The target is a band gap of 2.40 eV for KNbO3 (R3m), to within 0.02 eV. The setting varied is share of K replaced by Rb, and each run uses PBEsol in the unnamed plane-wave code. The data cover the settings 0, 33.3, 66.7 and 100 % and no others.

Starting at 66.7 % yields 2.34 eV. Since one run cannot show the direction, a second is made at 100 % after this low value. It returns 2.44 eV. The target of 2.40 eV lies between the results for the neighbouring settings 66.7 % and 100 %, but neither result is within the tolerance. The closest is 100 %, with 2.44 eV. A straight line between the two results reaches the target at about 87 %.